### Finding the biaxial strain in the (001) plane at which BaSrHfTiO6 (F-43m) reaches the wanted mean nearest-neighbour distance

I search for the biaxial strain in the (001) plane that gives BaSrHfTiO6 (F-43m) a mean nearest-neighbour distance of 2.145 Å, within 0.002 Å. The runs use MACE-MPA-0 in MACE 0.3.16. Keep in mind that the setup allows -2.25, -1.5, -0.75 and 0 % and nothing else.

The first run, at 0 %, gives 2.180 Å.

The value so far is too high. Since stretching a crystal usually moves its atoms apart, I move to -0.75 %, which gives 2.169 Å.

A straight line through the last two runs reaches the target at about -2.39 %. The nearest setting available is -2.25 %, and it gives 2.146 Å.

This meets the target 2.145 Å within the tolerance, so no further runs are needed.